This page records a search for the biaxial strain in its plane that brings the minimum direct gap of ZrSe3 (single layer) to 1.289 eV (tolerance 0.010 eV), using r2SCAN in VASP 6.6.1. Runs are possible at 0, +1.2, +2.4 and +4.8 % and at no other settings.

The first run, at 0 %, gives 1.073 eV. Since the starting setting was already an extreme one and the result was too low, I could only move in one direction. The next run, with +1.2 %, gives 1.130 eV. Drawing a straight line through the last two results puts the target near +4.5 %. So next is +4.8 %, giving 1.292 eV. This meets the target of 1.289 eV within the tolerance, and I stopped after three runs.